**Locating a target minimum direct gap within crystals of space group Pnma**

The minimum direct gap of 13 crystals of space group Pnma is computed candidate by candidate at the PBE level in GPAW until a value of 4.0 eV within 0.2 eV is obtained. All calculations were carried out on structures previously relaxed with PBEsol. Known values of the mean atomic mass are given for all candidates in the following table.

| candidate | mean atomic mass (u) |
|---|---|
| MgH2 | 8.8 |
| MgSiO3 | 20.1 |
| BiSI | 122.6 |
| SnSO4 | 35.8 |
| Sn2S3 | 66.7 |
| Al2SiO5 | 20.3 |
| PbZrO3 | 69.3 |
| PbCl2 | 92.7 |
| PbH2 | 69.7 |
| SrF2 | 41.9 |
| CsPbI3 | 144.2 |
| YAlO3 | 32.8 |
| ZnSnO3 | 46.4 |

The choice of candidates is guided by earlier results for crystals of space group Pnma, in which those with a higher mean atomic mass mostly show a smaller minimum direct gap. Calculation of the first candidate, MgSiO3, gives 5.9 eV. The value exceeds the target, so a candidate with a higher mean atomic mass is chosen. For ZnSnO3 (46.4 u), 1.2 eV is obtained. Linear estimation based on the last two results indicates a mean atomic mass of roughly 30.7 u. The candidate nearest to this, YAlO3 at 32.8 u, results in 5.8 eV. A straight line through the last two results places the target at a mean atomic mass of about 38.1 u. Of the remaining candidates, SnSO4 (35.8 u) lies closest and gives 4.0 eV. This result is within the tolerance, so this crystal was identified as the one sought.